Goal: find the pressure at which the lattice parameter a of TaSbO5 (I4mm) reaches 5.3044 Å, within 0.0020 Å. We run PBE calculations in CP2K 2026.2. The setup allows runs at 0, 5, 10 and 20 GPa and at no other settings.

Starting point 5 GPa. Result: 5.3275 Å. We know that pressure usually shortens the lattice parameters. With the value too high, the next setting is 10 GPa, and it returns 5.3108 Å.

Right direction, too short a step. The next run at 20 GPa gives 5.3046 Å. That is within the tolerance. The search takes three runs in total.